The question is which strain along [1-100] under uniaxial stress brings the volume per atom of Ti3SiC2 (P6_3/mmc) to 12.15 Å³, within 0.01 Å³. It is answered by PET-OMat-S calculations carried out with UPET. Runs are available at -0.5, 0, +0.5 and +1 % and at no intermediate or further settings.

A first run at 0 % results in 12.11 Å³. So far the result is too low. From physics, stretching a crystal usually gives it more volume. Accordingly, +0.5 % was run next, and it gave 12.15 Å³. This is sufficiently close to the target of 12.15 Å³, so the search ends after two runs.